At which biaxial strain in its plane does the band gap of GeSnSe4 (single layer) come to 0.31 eV, within 0.01 eV? We answer this with LDA calculations in GPAW with local orbitals. The structures come from a prior relaxation with PBE. Runs are available at 0, +0.8, +1.6 and +3.2 % and at no other setting.

At 0 %, the first calculation yields 0.24 eV.

Because the first run sits at an extreme setting and falls short of the target, every remaining candidate lies on one side of it. The next run uses +0.8 % and yields 0.28 eV.

The linear estimate from the last two runs points to about +1.40 %, so we run at +1.6 %, the closest available setting. It yields 0.31 eV.

This is within the tolerance, so the search ends.

All runs described so far appear below, listed in the order of execution.

<table>
<tr><th>strain (%)</th><th>band gap (eV)</th></tr>
<tr><td>0</td><td>0.24</td></tr>
<tr><td>0.8</td><td>0.28</td></tr>
<tr><td>1.6</td><td>0.31</td></tr>
</table>